The task: find which of 13 crystals of three elements reaches a mean nearest-neighbour distance of 2.7952 Å, within 0.0200 Å, calculating one candidate at a time with r2SCAN in VASP.

Known values of mean atomic mass for the candidates:

```
candidate  structure  mean atomic mass (u)
Hf2NbN3         Cmcm                    82
Hf2Ta3N5        Amm2                    97
Cd3SeO2        P-3m1                    75
Al5Sb3As2        R3m                    65
CaPt2P2       I4/mmm                    98
CoNi2O4       spinel                    34
CaSn2O5         Cmcm                    45
TlCuS2         I-42d                    83
GaInBi2         P3m1                   151
Ag3BiSe4        C2/m                   106
TaWC2          P-6m2                    97
ZnSn2O3         C2/m                    58
PtSbAs         P2_13                   131
```

For crystals of three elements, earlier results link a higher mean atomic mass to a larger mean nearest-neighbour distance in most cases, which guides the choice of candidate.

The first result, for Ag3BiSe4, is 2.6829 Å. The value is too low, so PtSbAs is tried next for its higher mean atomic mass of 131 u. It gives 2.5731 Å. Against the rule of thumb, PtSbAs moved the result away from the target. The mean atomic mass alone does not decide, and the search continues. Since the result lies below the target, we turn to a crystal with a higher mean atomic mass. This is GaInBi2, at 151 u, and it gives 2.8062 Å. The search therefore ends here with the crystal sought.